**Search among crystals that contain ruthenium for a given formation energy**

A formation energy of -0.55 eV/atom, with a tolerance of 0.06 eV/atom, is to be found among 13 crystals that contain ruthenium. Each candidate is calculated separately with RPA@r2SCAN in VASP. All structures were relaxed with r2SCAN before these calculations were carried out.

Values of mean atomic mass are known in advance for all candidates and are shown below.

| candidate | mean atomic mass (u) |
|---|---|
| Al4Co2RhRu (I4/mmm) | 53.72 |
| Ru2WMo (P4/mmm) | 120.48 |
| RuGe (CsCl type) | 86.85 |
| TaRuAs (half-Heusler) | 118.98 |
| Al2Ru (antifluorite) | 51.68 |
| RuWO4 (Cmmm) | 58.15 |
| TiRu (Imma) | 74.47 |
| RuO2 (rutile) | 44.36 |
| RuGeO4 (Cmmm) | 39.62 |
| RuW (Imma) | 142.45 |
| Ta2RuW (Heusler) | 161.70 |
| TiTaRu2 (Heusler) | 107.74 |
| IrRu (WC type) | 146.64 |

Previous results on crystals that contain ruthenium were used as a guide. For these, a higher mean atomic mass has mostly been accompanied by a higher formation energy.

The search begins with RuGe. Its formation energy comes out as -0.24 eV/atom. To bring the result down, Al4Co2RhRu was tried, having a lower mean atomic mass of 53.72 u. It gives -0.71 eV/atom. Taking the last two results as a straight line, the target corresponds to a mean atomic mass of roughly 65.00 u. RuWO4 (58.15 u) is the nearest remaining candidate, and -1.57 eV/atom is obtained for it. Contrary to the rule of thumb, RuWO4 moved the result away from the target. Mean atomic mass alone does not decide the outcome, and the search goes on. To bring the result up, TiRu was tried, having a higher mean atomic mass of 74.47 u. It gives -0.51 eV/atom. The search therefore stops here, since this is the crystal that was sought.